The goal was to identify which of 14 crystals that contain potassium has an effective hole mass of 3.4 mₑ to within 0.1 mₑ. For this purpose, the effective hole mass was calculated with PBE in Quantum ESPRESSO, one candidate after another. Earlier calculations provide the minimum direct gap for each candidate, and these values are collected in the following table.

\begin{tabular}{lrr}
\hline
candidate & structure & minimum direct gap (eV) \\
\hline
KGe2Br5 & I4/mcm & 2.25 \\
KMnI3 & P6\_3/mmc & 1.77 \\
K2Hg3Ge2Te8 & C2 & 0.67 \\
RbKIBr & P4/mmm & 3.99 \\
K3BrO & Pm-3m & 0.90 \\
KScTi2O6 & Amm2 & 3.18 \\
KPb2PCl2 & P-6m2 & 0.53 \\
K2WO4 & spinel & 4.93 \\
KClO3 & R3m & 5.19 \\
KSn4P3O12 & R3c & 3.82 \\
K2Hg3Ge2Se8 & C2 & 1.39 \\
KI & CsCl type & 3.63 \\
KScHf2O6 & Pmm2 & 3.33 \\
KScHf2O6 & Amm2 & 3.64 \\
\hline
\end{tabular}

For crystals that contain potassium, a larger minimum direct gap has mostly been found alongside a larger effective hole mass in earlier results, which informed the order in which candidates were examined.

1. For the first candidate, KScHf2O6 (Pmm2), we obtain an effective hole mass of 1.9 mₑ.
2. As the value lies below the target, the search continued with KClO3, which has a larger minimum direct gap of 5.19 eV and gives 3.4 mₑ.

This candidate is accordingly the crystal in question, which brought the search to an end.